Which of 14 crystals that contain arsenic has a minimum direct gap of 1.7 eV, within 0.1 eV? The minimum direct gap is calculated for one candidate at a time, with HSE06@PBE in GPAW 26.7.0. These calculations start from structures relaxed with a different method, PBEsol. The following table lists the candidates with their mean atomic mass, known beforehand.

```
candidate    structure  mean atomic mass (u)
Al6SbAs3P2          Cm                    48
Al7GaSb4As4         Cm                    65
In2AsP             R3m                    84
KHgAs3O6            R3                    51
Al2GaAsP2        I-4m2                    43
Al2GaAs3          P3m1                    58
K4BeAs2           R-3m                    45
Al3Ga3AsP5        P3m1                    43
AlInAs2           P3m1                    73
AlGaInAs3           Cm                    73
B3SbAsP           P3m1                    43
CsY2AsC           P4mm                    80
Ga3As2P          I-4m2                    65
Au3AsS3            R3c                   109
```

Among crystals that contain arsenic, a higher mean atomic mass mostly goes with a smaller minimum direct gap. This follows from earlier results and guides the search.

The search begins with Al2GaAs3. Its minimum direct gap is 1.9 eV.

Too high. A crystal with a higher mean atomic mass is next. Ga3As2P has 65 u and gives 1.7 eV.

The value fits the target within the tolerance. The search ends after two runs.